Using CP2K at the PBE level, we search for the thickness of a film with (10-10) faces that brings the electron affinity of CdS (wurtzite) to 4.347 eV within 0.040 eV. The structures used here come from relaxations with PBEsol. We considered exclusively the values 3.6, 7.2, 10.7 and 14.3 Å.

The first run, at 7.2 Å, gives 4.202 eV. The value falls short of the target. Since a single run gives no direction, we try 14.3 Å next, obtaining 4.448 eV. The target lies between the results at 7.2 Å and 14.3 Å, so 10.7 Å is tried next. It gives 4.351 eV. This value is within the tolerance, and the search stops here after three runs.